### A search among crystals that contain boron for a given volume per atom

Which of 9 crystals that contain boron reaches a volume per atom of 10.8 Å³ within 0.1 Å³? We answer this by calculating each candidate in turn with PBE in VASP 6.6.1.

The following table lists the mean atomic mass, known beforehand for every candidate.

| candidate | structure | mean atomic mass (u) |
|---|---|---|
| LuNi2B2C | I4/mmm | 54 |
| Cr3Al2B | P4_132 | 37 |
| V3Mn3B4 | Amm2 | 36 |
| InBBiAs | R3m | 102 |
| ScB3N4 | Cm | 17 |
| Fe3MoB3 | Cmcm | 42 |
| Au2B3 | P6_3/mmc | 85 |
| Mg2TiB6 | Cmmm | 18 |
| Ti3Co5B2 | P4/mbm | 46 |

Earlier work on crystals that contain boron shows the volume per atom mostly rising together with the mean atomic mass, so candidates with a higher mean atomic mass are expected to have a larger volume per atom. We begin with Mg2TiB6, which gives 9.2 Å³. Since the value lies below the target, we choose a higher mean atomic mass and calculate V3Mn3B4 (36 u), which gives 9.2 Å³. Too low. The next candidate, Ti3Co5B2, has a higher mean atomic mass (46 u) and yields 10.8 Å³. This crystal meets 10.8 Å³, and the search concludes.